Problem: which of the 14 crystals of four elements has a band gap of 3.0 eV, to within 0.1 eV? The band gap is calculated with mBJ in VASP, one candidate at a time. The geometries used here come from relaxations with r2SCAN. The table gives the known mean atomic mass of each candidate.

| candidate | structure | mean atomic mass (u) |
|---|---|---|
| Ca2LiReO6 | Fm-3m | 36.93 |
| KTi2BiO6 | Fm-3m | 43.98 |
| Ga2InSbAs2 | P3m1 | 87.64 |
| Al2Cu2TeS3 | C2 | 50.60 |
| MgSc2HfO6 | P-3m1 | 38.87 |
| ZrHfSn2S8 | C2/m | 63.63 |
| ZrSnPb2O6 | Cm | 72.03 |
| HfTiGe2O8 | I-4 | 41.63 |
| ScGe3H3O6 | R3m | 27.84 |
| CaTi2PbO6 | Amm2 | 43.90 |
| Zn2BeSeS2 | I-4m2 | 47.14 |
| Cu2HgSiS4 | Pmn2_1 | 60.50 |
| NaLiY2Te4 | Cm | 89.77 |
| HfSi2GeO8 | P-1 | 36.27 |

We are guided by earlier results for crystals of four elements: where the mean atomic mass is higher, the band gap is mostly smaller.

We begin with HfTiGe2O8, which gives 3.7 eV. Too high. We therefore take Al2Cu2TeS3, whose mean atomic mass is higher (50.60 u), and obtain 1.9 eV. From the last two results, a straight line places the target at about 45.12 u in mean atomic mass. We take KTi2BiO6 (43.98 u) and obtain 2.5 eV. Too low. We therefore take CaTi2PbO6, whose mean atomic mass is lower (43.90 u), and obtain 3.0 eV. This is the crystal we were looking for, so the search ends here.